For PbS (rock salt), the pressure is sought at which its Grüneisen parameter comes to 2.01, within 0.01, by means of PET-OMAD-S calculations performed with UPET 0.3.1. Calculations are available only at 0, 1, 2 and 3 GPa, so the answer can be given only in terms of these settings.

The search begins at 0 GPa, where the calculation yields 2.24.

With the first run at one end of the range producing a value that was too high, only settings lying on one side were left to examine. Of these, 1 GPa came next, and the result was 2.13.

A linear estimate based on the last two runs puts the target near 2.1 GPa. Since the closest setting available is 2 GPa, the run is made there, with a result of 2.07.

From a straight line through the last two results, the target should be reached at about 3.0 GPa, and the run at the nearest available setting, 3 GPa, yields 2.01.

This lies within the tolerance of the target, and the search therefore ends here.

All of the calculations mentioned in this section are gathered in the following table, which preserves the order in which they were made.

```
pressure (GPa)  Grüneisen parameter at 300 K
0                                       2.24
1                                       2.13
2                                       2.07
3                                       2.01
```